### Selecting among crystals of three elements by formation energy

Which of 16 crystals of three elements has a formation energy of -0.7714 eV/atom, within 0.1000 eV/atom? The formation energy is calculated with LDA in SIESTA 5.4.2, one candidate at a time.

Below is the mean nearest-neighbour distance of each candidate, taken from earlier calculations.

| candidate | mean nearest-neighbour distance (Å) |
|---|---|
| Li7TaS6 (R3) | 2.3627 |
| VPt3Se8 (P2/m) | 2.5110 |
| Ta3NbC4 (Pmmm) | 2.2036 |
| Cd2HgF6 (P-3m1) | 2.2956 |
| IrRu3Se8 (R-3) | 2.4548 |
| YSc4N5 (C2/m) | 2.2025 |
| ZnSeO3 (Pnma) | 1.8554 |
| Na7LiSe4 (P-43m) | 2.8266 |
| TaRuN2 (P3m1) | 1.9606 |
| Si3Ge3N8 (Pm) | 1.7652 |
| SrSnO3 (cubic perovskite) | 2.1890 |
| AlIn2Sb3 (C222_1) | 2.7021 |
| SrSnO3 (Imma) | 2.1383 |
| Si2Ge3Pb (I-4m2) | 2.4620 |
| Ni3Sn2Bi2 (C2/m) | 2.6029 |
| Ca2In2O5 (Pmm2) | 2.0694 |

Earlier data on crystals of three elements show that the formation energy is mostly higher where the mean nearest-neighbour distance is larger. This holds for crystals of three elements and directs the search.

A first calculation for AlIn2Sb3 yields -0.1106 eV/atom.

This is too high, so a crystal with a smaller mean nearest-neighbour distance is next: VPt3Se8, at 2.5110 Å. It gives -0.3885 eV/atom.

Linear estimation places the target at a mean nearest-neighbour distance near 2.2477 Å. Among the candidates left, Ta3NbC4 lies nearest, at 2.2036 Å, and its result is -0.7207 eV/atom.

The search ends with this crystal, which meets the target of -0.7714 eV/atom after three runs.